## Search among crystals of four elements for a given maximum zone-centre phonon frequency without LO shift

With PET-OMAD-S in UPET, 12 crystals of four elements are calculated one at a time until a maximum zone-centre phonon frequency without LO shift within 20.0 cm⁻¹ of 512.8 cm⁻¹ is found.

The candidates and their mean nearest-neighbour distance, as obtained in earlier calculations, are set out below.

| candidate | mean nearest-neighbour distance (Å) |
|---|---|
| Y4InPd4Bi (P4/m) | 2.84 |
| Hf3VC2N2 (P3m1) | 2.23 |
| AlInAsP (P3m1) | 2.47 |
| CsNaPb2I6 (P4/mmm) | 3.35 |
| AlGa2SbAs2 (Pmn2_1) | 2.48 |
| Al6Sb2AsP3 (P3m1) | 2.43 |
| TaNb2CN2 (Immm) | 2.16 |
| Al2InSb2As (P3m1) | 2.62 |
| TiNbAl12W2 (Pmmm) | 2.67 |
| Cd2PbSe2S (P-3m1) | 2.82 |
| AlGa7As5P3 (Cm) | 2.39 |
| CaMg2AsN (P4/mmm) | 2.34 |

The choice is guided by earlier results for crystals of four elements: in most of them, a larger mean nearest-neighbour distance is accompanied by a lower maximum zone-centre phonon frequency without LO shift.

1. Candidate 1: TaNb2CN2. Result: 704.2 cm⁻¹.
2. This is too high, so a crystal with a larger mean nearest-neighbour distance is taken next: AlGa2SbAs2, with 2.48 Å. It gives 352.8 cm⁻¹.
3. Joining the two latest results by a straight line places the target near a mean nearest-neighbour distance of 2.33 Å. CaMg2AsN, with 2.34 Å, is the nearest remaining candidate and yields 521.0 cm⁻¹.

The crystal sought has thus been found, and the search is complete.